The elastic constant C11 of crystals of four elements: a screening for a specified value

Calculations with PET-OMat-S in UPET are used to find which of 9 crystals of four elements has an elastic constant C11 of 161 GPa to within 5 GPa, treating one candidate at a time.

Earlier calculations provide the mean nearest-neighbour distance for every candidate. These values are given in the following table.

```json
[
  {"candidate": "Al4Ga4Sb5As3", "structure": "P3m1", "mean nearest-neighbour distance (Å)": 2.579},
  {"candidate": "Si4GeSnC4", "structure": "P3m1", "mean nearest-neighbour distance (Å)": 1.971},
  {"candidate": "ScTaSbP", "structure": "P-6m2", "mean nearest-neighbour distance (Å)": 2.621},
  {"candidate": "AlIn4As3P2", "structure": "R3m", "mean nearest-neighbour distance (Å)": 2.573},
  {"candidate": "YAl3NiPd", "structure": "P6_3/mmc", "mean nearest-neighbour distance (Å)": 2.651},
  {"candidate": "Mg3Hg3Te5Se", "structure": "P3m1", "mean nearest-neighbour distance (Å)": 2.802},
  {"candidate": "ZnNiAuRh", "structure": "F-43m", "mean nearest-neighbour distance (Å)": 2.634},
  {"candidate": "SrNiCO2", "structure": "P4/mmm", "mean nearest-neighbour distance (Å)": 2.100},
  {"candidate": "Mg3Zn2CdTe6", "structure": "P3m1", "mean nearest-neighbour distance (Å)": 2.753}
]
```

Among crystals of four elements, earlier results indicate that a larger mean nearest-neighbour distance mostly goes with a lower elastic constant C11. The search uses this as a guide.

Beginning with Al4Ga4Sb5As3, the calculation yields an elastic constant C11 of 93 GPa.

This is below the target, so a crystal with a smaller mean nearest-neighbour distance is taken next. The choice is Si4GeSnC4, whose mean nearest-neighbour distance is 1.971 Å, and it gives 243 GPa.

As the value is too high, a candidate with a larger mean nearest-neighbour distance is selected, namely AlIn4As3P2, with 2.573 Å. Its result is 98 GPa.

To bring the result up, a candidate with a smaller mean nearest-neighbour distance is needed. The next calculation is for SrNiCO2, with a mean nearest-neighbour distance of 2.100 Å, and gives 162 GPa.

The calculation for SrNiCO2 gives 162 GPa, which meets the target of 161 GPa. In total, four runs were required.